We search for the number of layers that brings the minimum direct gap of SnSeS (P3m1) to 1.365 eV. The tolerance is 0.020 eV. All runs use PBE+D3(BJ) in Quantum ESPRESSO. The runs are limited to 1, 2, 3 and 5 layers.

We start at 2 layers. The result is 1.190 eV.

The value is too low. With one point the direction is unclear. At 5 layers, the second run gives 0.956 eV.

The last change made things worse. We switch to the other side and try 1 layer. There the value is 1.353 eV.

This is within the tolerance of the target, 1.365 eV. The search ends here, after three runs.